### Finding the pressure that gives AgAsSe2 (R-3m) a target change in volume per atom

For AgAsSe2 (R-3m), the goal is a change in volume per atom of −0.69 % within 0.09 %, and PBEsol calculations in VASP 6.6.1 are used to find the pressure that achieves it. Because the runs could be performed only at 0.5, 1, 1.5 and 2 GPa, the search for the wanted value is restricted to these settings.

A first calculation at 1 GPa gives −1.23 %. This is too low, and a single run does not show which way to go, so a second run is made at 1.5 GPa. It gives −1.82 %. From the last two runs, a linear estimate puts the target at roughly 0.54 GPa. At 0.5 GPa, the closest setting available, the result is −0.63 %. The value is therefore acceptable, and the search concludes after three runs in total.